Among 10 germanium-doped crystals, one with a substitution energy of 5.33 eV, within 0.20 eV, is sought. Calculations use PBEsol in VASP, for one candidate at a time.

Earlier calculations give the change in volume per atom of each candidate. The table lists these values.

| candidate | crystal structure | defect | change in volume (%) |
|---|---|---|---|
| Al2GaP3 | C222 | Ge-doped, cell of 24 atoms | 0.02 |
| Al4SbAs2P | R3m | Ge-doped, cell of 32 atoms | −1.70 |
| TiAl6Mo | P4/mmm | Ge-doped, cell of 32 atoms | −0.11 |
| TiNb3Al2C2 | P3m1 | Ge-doped, cell of 32 atoms | −0.43 |
| CaAl2 | cubic Laves | Ge-doped, cell of 24 atoms | −0.59 |
| Zr3Sn | Pm-3n | Ge-doped, cell of 32 atoms | −0.96 |
| CoNiSi4 | P4/mmm | Ge-doped, −1% biaxial strain in the (001) plane, cell of 24 atoms | 0.69 |
| Sc4Al2GaInN8 | P2/m | Ge-doped, cell of 32 atoms | 1.25 |
| B2PN | R3m | Ge-doped, cell of 52 atoms | 2.62 |
| CaLaAlO4 | I4mm | Ge-doped, cell of 35 atoms | 0.53 |

In earlier results for germanium-doped crystals, the change in volume per atom and the substitution energy mostly rise together. A larger change in volume per atom thus points to a higher substitution energy. This guides the choice. The search begins with Ge-doped TiAl6Mo, which gives a substitution energy of −0.01 eV. Too low. The next candidate should have a larger change in volume per atom. Ge-doped B2PN, at 2.62 %, gives 5.44 eV. This is the crystal that was sought.